Which of 12 films that contain hafnium reaches a minimum direct gap of 2.0 eV, within 0.1 eV? Candidates are calculated one after another with PBEsol in the unnamed plane-wave code. The mean nearest-neighbour distance of each candidate is known from earlier calculations and is listed below.

```
candidate	crystal structure	film	mean nearest-neighbour distance (Å)
HfTiSe4(010)	Pc	19.4 Å	2.56
HfO2(001)	rutile	4.8 Å	1.99
Hf2N2O(100)	C2/m	17.8 Å	2.09
HfGeO4(001)	I4_1/a	10.5 Å	1.83
Sr2ZrHfO6(100)	I4/m	5.7 Å	2.08
Hf2SO3(110)	–	11 Å, S at the surface	2.12
ZrHf3O8(100)	Cmmm	6.8 Å	1.99
Hf2CoCuGe2(11-20)	R3m	4.1 Å	2.39
Hf2Ti2TeO7(100)	–	12 Å, Te at the surface	1.97
BaHfAs2(11-20)	R-3m	4.0 Å	2.74
HfTiCo2Sb2(11-20)	R3m	8.4 Å	2.44
K4HfCS6(010)	Imm2	5.7 Å	2.36
```

Among films that contain hafnium, a larger mean nearest-neighbour distance has mostly gone with a smaller minimum direct gap in earlier results. The search uses this to choose candidates.

BaHfAs2(11-20) is calculated first and gives 0.9 eV.

The result is below target. Next is HfTiSe4(010), with a smaller mean nearest-neighbour distance of 2.56 Å, giving 0.5 eV.

For HfTiSe4(010), the result departs from the target despite its mean nearest-neighbour distance. The search goes on. To raise the value, K4HfCS6(010) (mean nearest-neighbour distance 2.36 Å, so smaller) is tried: 2.0 eV.

That meets the target within the tolerance. This crystal is the one sought, and the search ends here.